### Target minimum direct gap among crystals that contain germanium

Among 11 crystals that contain germanium, one with a minimum direct gap of 0.980 eV, within 0.100 eV, is sought. Candidates are calculated one at a time with rev-vdW-DF2 in CP2K.

The volume per atom of each candidate is known from earlier calculations:

```
candidate          volume per atom (Å³)
Si5GeN8 (I-4)                    10.053
AlGeTe3 (P-31m)                  30.706
ScGe2SbTe5 (P3m1)                30.182
GeBi2Te4 (R3m)                   33.825
SiGe4PbN8 (C2/m)                 10.961
SiGeP2 (R3m)                     23.466
GeBi3SbS7 (P3m1)                 25.060
GeO2 (rutile)                     9.789
ZrSiGe4N8 (C2/m)                 10.744
BaGeCl4 (P4/nmm)                 27.125
SiGe4SnN8 (C2/m)                 10.650
```

For crystals that contain germanium, earlier results link a larger volume per atom mostly to a smaller minimum direct gap. The search uses this to choose candidates.

Starting with GeBi2Te4 gives 0.378 eV.

To bring the value up, BaGeCl4 with a smaller volume per atom (27.125 Å³) is calculated next: 3.034 eV.

The last two results, joined by a straight line, reach the target at a volume per atom of about 32.306 Å³. Of the remaining crystals, AlGeTe3 with 30.706 Å³ is closest. It gives 0.947 eV.

The value falls inside the tolerance, so the search stops with this crystal.